Here the task is to tune the biaxial strain in the (001) plane until the band gap of CuAgGeS3 (Cm) is 0.75 eV, within 0.01 eV. The runs are done with HSE06 in VASP 6.6.1. The structures used here come from an earlier relaxation with PBEsol. You can only run the calculation at the following settings: -2.25, -1.5, -0.75 and 0 %.

Starting at -0.75 %, we obtain 0.70 eV. We are below the target. To find out which direction helps, we run at -2.25 % as well, which gives 0.79 eV. A straight line through the last two runs reaches the target at about -1.58 %. The nearest available setting is -1.5 %, which gives 0.75 eV. This is within the tolerance, so the search ends here.